We search for the biaxial strain in the (0001) plane that brings the mean nearest-neighbour distance of AlN (wurtzite) to 1.8998 Å, allowing 0.0010 Å, using PET-OMat-S+D3(BJ) in UPET. The setting can take the values -1, 0, +1 and +2 %, and runs at intermediate settings are not possible.

We start at -1 % and obtain 1.8760 Å. Setting 0 % is tried next and gives 1.8881 Å. The choice follows from the last result being too low, since stretching a crystal usually moves its atoms apart. A straight line through the last two runs reaches the target at about +1.0 %. The nearest available setting is +1 %, which gives 1.9000 Å. The result is close enough to 1.8998 Å, and no further runs are needed.

All runs so far are collected below in the order they were carried out.

```
strain (%)	mean nearest-neighbour distance (Å)
-1	1.8760
0	1.8881
1	1.9000
```